Which biaxial strain in the (111) plane gives Ni3Pt (Cu3Au type) a volume per atom of 11.524 Å³, to within 0.030 Å³? Calculations with LDA in SIESTA are used to find out. Consider only -1, 0, +1 and +2 %, since runs at any other setting are not possible here.

The first run, at 0 %, gives 11.310 Å³. With the value too low, the next setting is chosen on the side indicated by the fact that stretching a crystal usually gives it more volume. This is +2 %, and the result is 11.612 Å³. A straight line through the last two runs reaches the target at about +1.4 %. The nearest available setting is +1 %, which gives 11.464 Å³. The search ends without a setting that meets the target 11.524 Å³. The results for the neighbouring settings +1 % and +2 % bracket it, yet both lie outside the tolerance. Setting +1 % comes closest, with 11.464 Å³. By linear interpolation, the target would be reached at about +1.4 %.